The target is a transverse speed of sound of 3.716 km/s, within 0.100 km/s, among 15 crystals of two elements. Each candidate is calculated in turn with PET-OMat-S, using UPET 0.3.1.

Below, the mean nearest-neighbour distance of each candidate is given as found in earlier calculations.

| candidate | structure | mean nearest-neighbour distance (Å) |
|---|---|---|
| CoNi3 | R-3m | 2.4713 |
| Si3P4 | P-43m | 2.2861 |
| Ge3C | P2/m | 2.0397 |
| Zn3In2 | R-3m | 2.7334 |
| RuW7 | P-4m2 | 2.5967 |
| NiGe | Pnma | 2.3578 |
| MgAg3 | Cu3Au type | 2.9390 |
| Cu7Pd | Fm-3m | 2.5936 |
| AlN | rock salt | 2.0342 |
| SiGe | P3m1 | 2.4059 |
| NiW3 | Cu3Au type | 2.7607 |
| NiPd | C2/m | 2.5398 |
| RbBi2 | cubic Laves | 3.6261 |
| CoNi | P4/mmm | 2.4579 |
| NiN | zinc blende | 1.8692 |

Among crystals of two elements, a larger mean nearest-neighbour distance has mostly gone with a lower transverse speed of sound in earlier results, and the search uses this to choose. For NiW3, the first candidate, the calculation gives 1.923 km/s. Since the result falls short of the target, Si3P4 follows, its mean nearest-neighbour distance being smaller at 2.2861 Å. The result is 4.650 km/s. Linear estimate: a mean nearest-neighbour distance near 2.4487 Å. The closest remaining candidate is CoNi, at 2.4579 Å, with a result of 3.233 km/s. On a straight line through the previous two results, the target falls at a mean nearest-neighbour distance of about 2.3993 Å. Next is SiGe (2.4059 Å), giving 3.722 km/s. With this result, the crystal sought has been found, and the search stops after four runs.